The biaxial strain in the (010) plane required for a chosen minimum direct gap in InTlTeSe (Ima2)

Target: a minimum direct gap of 0.685 eV for InTlTeSe (Ima2), give or take 0.010 eV. The setting to find is the biaxial strain in the (010) plane. Calculations are done with HSE06@PBE in GPAW 26.7.0. Before these calculations, the structures had been relaxed with PBEsol. The available settings are -2, -1, 0, +1 and +2 %. There are no runs at any other setting.

Starting point: -2 %, which gives 0.638 eV. Too low at an extreme setting means the search can only move one way. The next run uses -1 % and returns 0.679 eV. That meets the target of 0.685 eV within the tolerance, which ends the search.